Among 15 crystals of four elements, which one reaches a band gap of 2.4 eV, within 0.2 eV? Candidates are calculated one by one with HSE06@PBE in GPAW 26.7.0. For the structures themselves, a prior relaxation with PBEsol was used. For all candidates, the mean atomic mass is known beforehand:

| candidate | mean atomic mass (u) |
|---|---|
| BaSr2Hf3O9 (P-3m1) | 66.14 |
| AlGaBP3 (Imm2) | 33.41 |
| NaLaMg4As4 (P2/m) | 55.88 |
| LuYAl2O6 (P4/mmm) | 41.38 |
| Zn3CdTeSe3 (Cm) | 84.13 |
| Mg2TaMoO6 (R3) | 42.15 |
| BaNa4S2I2 (P4/mmm) | 60.80 |
| MgZnHgTe3 (P3m1) | 112.18 |
| GaInCdSe4 (P222) | 87.55 |
| Cs2CdS2O6 (R-3m) | 48.94 |
| LiH2ClO (Cmcm) | 12.08 |
| TaNbGeO6 (P4_2nm) | 49.16 |
| K2TaSbO6 (P4/mmm) | 47.69 |
| Na5LiBr2Cl4 (C2) | 35.29 |
| KNaMgF4 (I4mm) | 23.20 |

The choice is guided by a trend seen in earlier results for crystals of four elements: a higher mean atomic mass mostly goes with a smaller band gap.

1. Starting with NaLaMg4As4, the result is 1.4 eV.
2. To bring the value up, Mg2TaMoO6 is next, as its mean atomic mass is lower (42.15 u). The result is 2.4 eV.

Close enough: this is the crystal that was wanted.